We want a crystal among 10 crystals that contain sulfur whose band gap is 1.19 eV to within 0.06 eV. Each candidate is calculated separately with PBE in CP2K.

Each candidate's formation energy is already available from earlier calculations, as shown here.

| candidate | structure | formation energy (eV/atom) |
|---|---|---|
| MgCdS2 | R-3m | −0.9618 |
| Nb2S5 | I4/mmm | −0.5545 |
| Mg2PbSe2S | P-3m1 | −0.9948 |
| Sb2As2Te3S3 | C2/m | −0.0680 |
| InAuS3 | C2/c | −0.2436 |
| Hg2TeS | P-4m2 | −0.1925 |
| Y2Tl2S3O | Pm | −1.7580 |
| ScZn2CuS4 | I-42m | −1.0068 |
| Ni2AsPS2 | P2_1 | −0.3479 |
| Mn2TeS | R-3m | −0.3431 |

Among crystals that contain sulfur, a higher formation energy has mostly gone with a smaller band gap in earlier results, and the search uses this. The search starts with Mn2TeS, which yields 0.00 eV. Since the value falls short of the target, we pick ScZn2CuS4, with a lower formation energy of −1.0068 eV/atom. Its result is 1.55 eV. Drawing a straight line through the last two points gives a formation energy of about −0.8527 eV/atom for the target. MgCdS2, with −0.9618 eV/atom, is the nearest remaining candidate and gives 1.33 eV. The last result is above the target, so Nb2S5 follows, whose formation energy of −0.5545 eV/atom is higher. It yields 0.00 eV. No untried candidate has a formation energy between −0.9618 eV/atom and −0.5545 eV/atom, which is where the results and the search rule place the wanted crystal. The search therefore stops here. Of all results, the one for MgCdS2 came closest, with 1.33 eV.